Among 12 crystals of space group R3m, the one with a static permittivity of 9.66 is to be found, to within 0.80. The candidates are calculated one at a time in VASP with PBE. From earlier calculations, the band gap is already available for every candidate. These values are shown below.

| candidate | band gap (eV) |
|---|---|
| Mg2SeS | 2.64 |
| ScAlGa2N4 | 1.26 |
| ScAlN2 | 2.99 |
| HfZnP2 | 0.53 |
| TaCu3SeS3 | 1.82 |
| NaCu3SO | 1.93 |
| LiNO3 | 2.55 |
| BaCaSO | 2.22 |
| KNbS3 | 0.49 |
| SrCaNCl | 2.14 |
| Tl3SbS3 | 1.58 |
| NaNO3 | 2.59 |

In earlier results for crystals of space group R3m, crystals with a larger band gap mostly showed a lower static permittivity. Candidates are therefore picked with this trend in mind.

To begin with, the static permittivity of ScAlGa2N4 is calculated. It is 52.42. The value is too high. The next candidate is therefore Mg2SeS, whose band gap of 2.64 eV is larger, and 7.04 is found for it. By a linear estimate through the last two points, a band gap of about 2.56 eV would be needed. Of the candidates not yet calculated, LiNO3 comes nearest, at 2.55 eV, and its result is 7.05. The result lies below the target. For this reason BaCaSO is taken next, as its band gap is smaller (2.22 eV). A value of 22.41 is obtained. Here a search is seen to end without a result. The guiding rule and the values obtained so far suggest that the wanted band gap lies between 2.22 eV and 2.55 eV. However, no remaining candidate has a band gap in this window, so no further run is made. The closest value, 7.05, belongs to LiNO3.